## Finding the pressure at which In3TeSeS (Cm) reaches a wanted lattice parameter b

Problem: at which pressure does the lattice parameter b of In3TeSeS (Cm) reach 3.984 Å, within 0.006 Å? I answer this with r2SCAN+D3(BJ) calculations in the unnamed plane-wave code. Only the following settings can be computed: 0, 1.5, 3 and 4.5 GPa.

At 1.5 GPa I obtain 4.026 Å.

With the value too high, I use the fact that pressure usually shortens the lattice parameters and pick 3 GPa next. This gives 3.988 Å.

That is close enough to the target of 3.984 Å, and I stop.